A crystal with a density of 8.5 g/cm³, within a tolerance of 0.1 g/cm³, is sought among 8 crystals of space group P-3m1. Calculations are performed one crystal at a time, with r2SCAN in GPAW. The candidates and their previously known mean atomic masses are as follows.

```
candidate	mean atomic mass (u)
SrZn2As2	73.64
SrHg2As2	127.73
CsKI2	106.45
LaAl2BiO6	49.78
Ag3Bi2SbSe6	111.43
HgPb2Te3	166.30
SrCd2As2	92.46
Zr2As2S	72.87
```

Among crystals of space group P-3m1, a higher mean atomic mass has mostly been found together with a higher density in earlier results, and the search is guided accordingly.

1. Starting with LaAl2BiO6, a value of 6.2 g/cm³ was obtained.
2. Being below the target, the result points to a higher mean atomic mass. For SrCd2As2 (mean atomic mass 92.46 u), the calculation gave 5.9 g/cm³.
3. Contrary to expectation, SrCd2As2 gave a result further from the target, so the mean atomic mass cannot serve as the sole guide. Further candidates are considered. As the last result is too low, HgPb2Te3, with a higher mean atomic mass (166.30 u), was calculated next and gave 8.5 g/cm³.

The target of 8.5 g/cm³ is thereby met within the tolerance, and this crystal is identified as the one sought.